Goal: find the strain along [001] under uniaxial stress at which the mean nearest-neighbour distance of Ti2Ni (Fd-3m) reaches 2.555 Å, within 0.001 Å. Calculations with MEAM in LAMMPS answer this. The settings open to us are limited to -2.4, -1.2, 0, +1.2 and +2.4 %.

First run at 0 % gives 2.549 Å. Current result too low, and stretching a crystal usually moves its atoms apart, so the search moves to +2.4 %. Result: 2.555 Å. Close enough to 2.555 Å, and the search stops here.